Which of 13 films with (010) faces that contain molybdenum has a work function of 4.607 eV, within 0.040 eV? To answer this, candidates are calculated one after another with PBEsol in VASP 6.6.1.

Earlier calculations provide the mean nearest-neighbour distance of each candidate, as listed below.

```
candidate        crystal structure                    film  mean nearest-neighbour distance (Å)
Ti2Mo2CN(010)                 Imm2                   8.4 Å                                2.022
Ti2TaMo3(010)                 Cmmm                   6.9 Å                                2.674
WMo2(010)                     Fmmm                   8.9 Å                                2.657
W3Mo2Si10(010)                Fmmm                   7.8 Å                                2.532
WMo3Si8(010)                  Immm                  11.7 Å                                2.542
Ta2W3MoSi3(010)                  –  9 Å, Mo at the surface                                2.510
NbW2Mo(010)                   Cmm2                   4.5 Å                                2.572
ZrMo2N3(010)                Cmc2_1                  15.0 Å                                2.142
TaNbW2Mo2(010)                Amm2                   6.8 Å                                2.712
Ti2WMoC4(010)                 C2/m                   4.6 Å                                2.079
Ta2MoCN2(010)                 Amm2                  18.2 Å                                2.035
Al4RuMo(010)                  Cmmm                   8.5 Å                                2.551
TiMoP2(010)                   Imm2                   6.6 Å                                2.435
```

For films with (010) faces that contain molybdenum, earlier results show that a larger mean nearest-neighbour distance mostly goes with a larger work function, and the choice of candidates followed this trend. The first calculation, for Ti2WMoC4(010), gives 4.297 eV. Too low, so a crystal with a larger mean nearest-neighbour distance is tried: TiMoP2(010), at 2.435 Å, which gives 4.463 eV. Since the value is too low, the next candidate is Al4RuMo(010), with a larger mean nearest-neighbour distance of 2.551 Å. Its result is 3.843 eV. Against the rule of thumb, Al4RuMo(010) gives a result further from the target. The mean nearest-neighbour distance alone therefore does not decide the outcome, and the search goes on. Since the value is too low, the next candidate is TaNbW2Mo2(010), with a larger mean nearest-neighbour distance of 2.712 Å. Its result is 4.815 eV. A straight line through the last two results puts the target at a mean nearest-neighbour distance of about 2.678 Å. Of the remaining candidates, Ti2TaMo3(010) comes nearest (2.674 Å), and it gives 4.745 eV. This is too high, so a crystal with a smaller mean nearest-neighbour distance is next: NbW2Mo(010), whose mean nearest-neighbour distance is 2.572 Å. It gives 4.597 eV. The result matches the target of 4.607 eV within the tolerance, so this crystal is the one sought.